So, for HgAsI2N (Amm2), we're looking for the pressure where the volume per atom comes out at 24.953 Å³, within 0.400 Å³. Each run is a rev-vdW-DF2 calculation in Quantum ESPRESSO 7.5. Our options for the calculation are 0, 1.5, 3 and 6 GPa. Any answer has to be one of these.

The first run, at 1.5 GPa, gives 29.231 Å³. We are too high at this point. The physics helps here: pressure lowers the volume per atom. So we move to 3 GPa, and that gives 27.444 Å³. If the change were linear, the target would be at about 5.1 GPa. Nearest to that is 6 GPa, and the run there gives 25.209 Å³. So we are within the tolerance of the target and can stop here.